The task is to find which of 11 crystals of four elements has an elastic constant C13 of 71.91 GPa, within 4.00 GPa. The elastic constant C13 is calculated for one candidate at a time, with MACE-MPA-0 in MACE.

Earlier calculations give the volume per atom of each candidate. The table lists them.

| candidate | volume per atom (Å³) |
|---|---|
| LaIrPb2O6 (R-3) | 15.5 |
| Al3Ga2Sb4As (R3m) | 28.5 |
| Ca2SnPBr3 (P4/mmm) | 30.2 |
| GaInSbN (P3m1) | 22.4 |
| Ge3Sn3P2N6 (P-6) | 17.8 |
| RbKSn2O3 (R-3m) | 24.5 |
| SrZrPd4Si4 (P4mm) | 17.5 |
| ScTaGe2O8 (I-4) | 10.3 |
| MgCd2CuO4 (P3m1) | 14.4 |
| Zn6CdTe5Se2 (R3m) | 29.0 |
| AlIn3P3N (P3m1) | 22.0 |

Earlier results cover crystals of four elements. In them, a lower elastic constant C13 usually accompanies a larger volume per atom. That trend guides which candidate comes next.

The first candidate is ScTaGe2O8. Its elastic constant C13 comes out at 123.26 GPa.

Too high. The next pick is Ge3Sn3P2N6, whose volume per atom is larger, at 17.8 Å³. The result is 42.86 GPa.

Drawn straight through the last two results, the line meets the target near 15.1 Å³ in volume per atom. LaIrPb2O6 comes nearest of the rest, at 15.5 Å³. The value is 58.80 GPa.

A linear estimate from the last two results points to a volume per atom near 13.6 Å³. The closest candidate left is MgCd2CuO4, with 14.4 Å³. Its result is 70.36 GPa.

This is the crystal sought. The search is complete.